Band gap across crystals of space group I-4

This page tracks a search among 17 crystals of space group I-4. The goal is a band gap of 2.599 eV, give or take 0.200 eV. Candidates are calculated one by one with HSE06@PBE in GPAW. Before these calculations, all structures had been relaxed with r2SCAN.

Known values of mean atomic mass for the candidates:

| candidate | mean atomic mass (u) |
|---|---|
| AlGaAg2S4 | 55.1 |
| ZnGa2S4 | 47.6 |
| LaHf2TaO8 | 67.1 |
| Zr2NbAlO8 | 35.9 |
| WPb2TeO8 | 71.2 |
| Hf2NbGaO8 | 54.0 |
| SnSiO4 | 35.1 |
| GaPO4 | 27.4 |
| AlGaAg2Te4 | 102.9 |
| AlGa4As5 | 68.0 |
| ZnIn2S4 | 60.5 |
| InPS4 | 45.7 |
| ZrSi4GeN8 | 27.7 |
| MgCdSi2As4 | 61.6 |
| AlInCdTe4 | 109.2 |
| BaSrHfSnO6 | 61.8 |
| AlGaAg2Se4 | 78.5 |

In earlier results for crystals of space group I-4, candidates whose mean atomic mass is higher mostly have a band gap that is smaller. We rely on this when choosing.

We start with InPS4. The result is 3.425 eV.

The result is above the target. The next candidate should have a higher mean atomic mass. We take AlGaAg2S4, whose mean atomic mass is 55.1 u, and get 2.691 eV.

This crystal meets the target of 2.599 eV within the tolerance. We stop here, after two runs.